The aim is to find the volume per atom at which the pressure of MgI2 (fluorite) reaches 1.0 GPa, to within 0.2 GPa. The pressure is calculated with PBE in the unnamed code. Calculations are available only at the following settings: 33.415, 34.481, 35.317, 35.548, 36.614 and 37.681 Å³.

The search begins at 33.415 Å³, which gives 2.1 GPa.

Because a smaller volume means a higher pressure, a value that is too high points the search towards 34.481 Å³, where the result is 1.0 GPa.

The run at 34.481 Å³ gives 1.0 GPa, which lies within the tolerance. The search ends here, after two runs.